Picking one of the crystals of three elements by its maximum atomic spin moment

Out of 14 crystals of three elements, I wanted one whose maximum atomic spin moment came to 2.932 μB within 0.100 μB. I ran PBE calculations in CP2K 2026.2, one candidate after another.

Earlier calculations had given the volume per atom for every candidate, listed below.

```
candidate     structure  volume per atom (Å³)
TiAl3O6              R3                  9.30
Ta2CrC3            Immm                 10.51
MnCuSb     half-Heusler                 19.36
TiAlO3              R3c                  9.74
MgCuO2             R-3m                  9.89
MnCdSe2           P-3m1                 22.36
ZrVF6             Fm-3m                 17.32
VPtSi      half-Heusler                 16.49
K2ReCl6           Fm-3m                 28.33
MgMnSe2           P-4m2                 26.45
Mn2TeSe          P4/mmm                 22.65
V3InN4            Pm-3m                 10.17
Fe2NiPt          I4/mmm                 12.84
HfV2O6               C2                 20.60
```

Earlier results for crystals of three elements showed that those with a larger volume per atom mostly had a larger maximum atomic spin moment, so I used that to guide the choice.

I started with TiAlO3, which gave 1.067 μB. That was too low, so I took a crystal with a larger volume per atom next: ZrVF6, with a volume per atom of 17.32 Å³. It gave 2.969 μB. That matched the target of 2.932 μB within the tolerance, which made this crystal the answer.